## How to find the share of Cl replaced by H that gives KCl (rock salt) a wanted maximum zone-centre vibration frequency

Our question is simple to state: what share of Cl replaced by H brings the maximum zone-centre vibration frequency of KCl (rock salt) to 585.6 cm⁻¹, to within 30.0 cm⁻¹? Calculations with PET-OMAD-S in UPET 0.3.1 will tell us. Runs are available at 0, 25, 50, 75 and 100 % and at no other settings.

The first run, at 0 %, gives 139.7 cm⁻¹. The value from the first run, made at the end of the range, is too low. The remaining settings all lie on one side, so 50 % comes next. It yields 494.4 cm⁻¹.

We are closer but not there yet. A run further on, at 75 %, gives 571.7 cm⁻¹. This is within the tolerance of the target, so the search ends here after three runs.

To close this part, the following table gathers all the runs in the order they were carried out.

```
share replaced (%),max. vibration at Γ (cm⁻¹)
0,139.7
50,494.4
75,571.7
```